At which strain along [100] under uniaxial stress does the mean nearest-neighbour distance of FeAs2 (Pnnm) come to 2.3523 Å, within 0.0010 Å? Calculations with PET-MAD-S 1.6 in UPET answer this. The available settings are limited to -3, -1.5, 0, +1.5 and +3 %, and no runs are possible between or beyond them.

We start at 0 %, which gives 2.3574 Å.

The value so far is too high. Since stretching a crystal usually moves its atoms apart, the next run moves to −1.5 %, which gives 2.3517 Å.

That is within the accepted range of the target, so the search finishes here.